Using CP2K with LDA, several runs were made to find the biaxial strain in the (010) plane at which InS (C2/m) has a density of 5.51 g/cm³, allowing a difference of 0.01 g/cm³. It should be kept in mind that runs are possible only at 0, +1, +2 and +3 %.

The search starts at +2 %, where the result is 5.36 g/cm³. Because stretching a crystal usually lowers its density, and the value at this point is too low, it makes sense to move to 0 %. This run gave 5.51 g/cm³. The result is within the tolerance, so the search is complete after two runs.